Task: find the biaxial strain in the (001) plane that brings the minimum direct gap of Ba4SrZr5O15 (Cmmm) to 3.251 eV (tolerance 0.006 eV). Method: PBE, program: the unnamed code. Runs can be carried out at 0, +0.75, +1.5 and +2.25 % and at no other setting.

A first calculation at 0 % returns 3.330 eV.

The first run, made at the end of the available range, gave too high a value. This leaves the settings on one side only. Of these, +0.75 % is next, and it yields 3.301 eV.

A line through the last two points meets the target at about +2.04 %. The run at +2.25 %, the nearest setting, yields 3.209 eV.

The linear estimate from the last two runs is about +1.57 %. The next run is at the nearest setting, +1.5 %, and gives 3.252 eV.

The deviation from the target 3.251 eV is within the tolerance. The search ends here.